**A target formation energy among crystals that contain vanadium**

Calculations with r2SCAN+rVV10 in the unnamed plane-wave code search 13 crystals that contain vanadium for a formation energy of -2.353 eV/atom, within 0.100 eV/atom. One candidate is calculated at a time.

Earlier calculations give the mean nearest-neighbour distance of each candidate. The table below lists them.

```
candidate  structure  mean nearest-neighbour distance (Å)
VNi2            Immm                                2.487
V2MnCdO7          C2                                1.787
V2GaC           R-3m                                2.180
V3Ga3P8          P-6                                2.301
VCrTe4         P-3m1                                2.705
Hf2VCN2         P3m1                                2.170
ThV2H2        P6/mmm                                2.052
Ba2VInO6      P4/mmm                                2.126
VRu2WO8         Cmmm                                1.921
VBiSe4         P-6m2                                2.711
BiVO4         P4/nbm                                1.849
Zr2VWO8         Cmmm                                1.974
V7Fe          I4/mmm                                2.523
```

Earlier results for crystals that contain vanadium suggest a rule. A larger mean nearest-neighbour distance mostly comes with a higher formation energy. Candidates were chosen with this in mind.

VCrTe4 is calculated first. Its formation energy comes out as -0.397 eV/atom. The result is above the target. So the next candidate has a smaller mean nearest-neighbour distance: V2GaC, at 2.180 Å. It gives -0.546 eV/atom. This is too high. A crystal with a smaller mean nearest-neighbour distance is next. This is V2MnCdO7, with a mean nearest-neighbour distance of 1.787 Å. It gives -2.325 eV/atom. This is the crystal that was looked for. No further crystals were checked.